For CuAgS (P4/nmm), we search for the pressure that gives a volume per atom of 13.926 Å³, within 0.070 Å³. Each run uses PBEsol in VASP. We can run the calculations only at 0, 4, 8 and 12 GPa.

Starting at 4 GPa, we obtain 14.740 Å³. The current value is too high. Physics tells us that pressure lowers the volume per atom. On that basis we pick 12 GPa next and get 13.923 Å³. The result falls within the tolerance, and we stop after two runs. Exactly 13.926 Å³ would come at about 11.97 GPa, by interpolation between the runs.